The target is a maximum zone-centre phonon frequency without LO shift of 514 cm⁻¹ ± 30 cm⁻¹. Among 15 crystals that contain magnesium, candidates are calculated one by one using PET-OMat-S (UPET).

Earlier calculations give the volume per atom of each candidate:

```
candidate           volume per atom (Å³)
MgSe (rock salt)                  20.879
MgCuO2 (Pmn2_1)                   11.977
CaMg2Sb2 (P-3m1)                  28.883
MgZn2Hg (Heusler)                 18.456
MgZn2Se3 (I-4m2)                  24.710
Mg2Cd3TeS4 (I-4m2)                26.661
MgMnTeSe (Pmm2)                   29.519
MgCoO2 (Pmn2_1)                   12.261
K2MgZnH6 (Fm-3m)                  12.246
MgAl2O4 (Imma)                     9.565
MgMnSb2 (P4/nmm)                  22.093
Y2MgSnS6 (P-6m2)                  24.666
MgCu2Ge (Heusler)                 14.524
Mg4SiGeO8 (P3m1)                  11.092
Mg2CdCu3O6 (P3m1)                 10.264
```

For crystals that contain magnesium, a lower maximum zone-centre phonon frequency without LO shift is mostly found together with a larger volume per atom, according to earlier results. Candidates are chosen accordingly.

1. For K2MgZnH6, the first candidate, the calculated maximum zone-centre phonon frequency without LO shift is 1294 cm⁻¹.
2. Since the result is too high, the next candidate has a larger volume per atom. MgMnTeSe, with 29.519 Å³, gives 258 cm⁻¹.
3. A linear estimate in volume per atom gives about 25.251 Å³. The best match left is MgZn2Se3 (24.710 Å³), with 311 cm⁻¹.
4. The value falls short of the target. MgSe, whose volume per atom is smaller at 20.879 Å³, is calculated next. It gives 177 cm⁻¹.
5. For MgSe, the deviation from the target increased against expectation. Volume per atom alone does not determine the outcome. Since the result was below the target, I moved to a smaller volume per atom and took MgCoO2 (12.261 Å³). This gave 523 cm⁻¹.

With this result, the crystal matching the target of 514 cm⁻¹ is found.